### Screening films with (001) faces for a target surface energy

One candidate at a time, the surface energy of 13 films with (001) faces is calculated with PW91 in SIESTA until one lies within 0.1 J/m² of 1.0 J/m². The table below lists the mean nearest-neighbour distance for each candidate, taken from earlier calculations.

```
candidate	crystal structure	film	mean nearest-neighbour distance (Å)
Cr3S4(001)	C2/m	16.2 Å	2.33
TiW4(001)	C2/m	8.2 Å	2.61
WMo2(001)	Fmmm	13.3 Å	2.70
ZrNi(001)	Cmcm	4.1 Å	2.49
TiO2(001)	P4_2/mnm	5.9 Å	1.80
OsO2(001)	rutile	6.4 Å	1.89
Mg2ZnO3(001)	Immm	9.1 Å	2.06
BaO2(001)	I4/mmm	6.9 Å	1.91
Cu(001)	fcc	8.9 Å	2.53
NiCu2(001)	I4/mmm	10.6 Å	2.50
NiSi(001)	P2_13	6.7 Å	2.33
ZnS2(001)	Pa-3	9.0 Å	2.24
PtSi(001)	Pnma	12.0 Å	2.43
```

Earlier results for films with (001) faces show that those with a larger mean nearest-neighbour distance mostly have a higher surface energy, and this guides the choice.

Starting with TiW4(001), the calculation gives 3.8 J/m².

Since the result is above the target, the next candidate has a smaller mean nearest-neighbour distance. The choice is TiO2(001) (1.80 Å), which gives 1.0 J/m².

Thus the crystal being looked for is found after two runs.